Target: a minimum direct gap of 0.7 eV, within 0.1 eV. Candidates: 9 crystals that contain gallium. Method: r2SCAN in VASP, one candidate per run.

For each candidate, the volume per atom from earlier calculations is as follows:

```
candidate    structure  volume per atom (Å³)
Sr2GaSbO6        Fm-3m                  12.3
Al5Ga3N8            P1                  10.8
AlGa2In2As5         Cm                  24.9
YSc4GaN6          P2/m                  11.7
AlGa5N6             Cm                  11.3
Al5GaSb2P4          Cm                  23.1
GaIn2P3          I-4m2                  23.8
AlGaIn2AsP3       Amm2                  23.5
CaGaSnH           P3m1                  20.3
```

In earlier results for crystals that contain gallium, those with a larger volume per atom mostly have a smaller minimum direct gap. The choice of candidate follows this trend. Candidate one is Al5GaSb2P4, at 1.0 eV. The value exceeds the target, which points to a larger volume per atom. AlGa2In2As5, with 24.9 Å³, gives 0.7 eV. With this result, the crystal sought is found after two runs.